At which strain along [001] under uniaxial stress does Ti3PtSi4 (Pm) reach a uniaxial stress of -1.35 GPa, within 0.10 GPa? We determine this by r2SCAN calculations with VASP. The runs can only be carried out at the following settings: -1.5, -0.75, +0.75 and +1.5 %.

The first run, at +0.75 %, gives 0.60 GPa.

Known from physics: more stretching needs more tensile stress. With the current value too high, the search moves to -1.5 % and obtains -1.30 GPa.

This lies within the tolerance around the target of -1.35 GPa, so the search ends after two runs.